## Finding the number of layers that gives GeBiTe3 (P-31m) a chosen band gap

The task: find the number of layers at which GeBiTe3 (P-31m) has a band gap of 0.63 eV, give or take 0.03 eV. Calculations with LDA, run in CP2K, will answer it. These calculations start from structures that had already been relaxed with r2SCAN+D3(BJ). In this tutorial, the only settings we can run are 1, 2, 3 and 4 layers.

As a first run, we take 4 layers. This gives 0.42 eV. Because we started at an extreme setting and the result was too low, there is only one direction left to go. Next comes 2 layers, which gives 0.63 eV. That is within the tolerance of the target, so the search is finished.